This brief seeks the biaxial strain in the (110) plane that brings the mean nearest-neighbour distance of GeSe2 (I-42d) to 2.3810 Å within 0.0007 Å, using PBEsol in the unnamed code. Runs can be performed only at -3, -1.5, 0, +1.5 and +3 %.

A first run at +1.5 % yields 2.3777 Å. So far the value is too low. It is known that stretching a crystal usually moves its atoms apart. Accordingly, +3 % is tried next and gives 2.3807 Å. The result is close enough to the target, and no further runs are needed.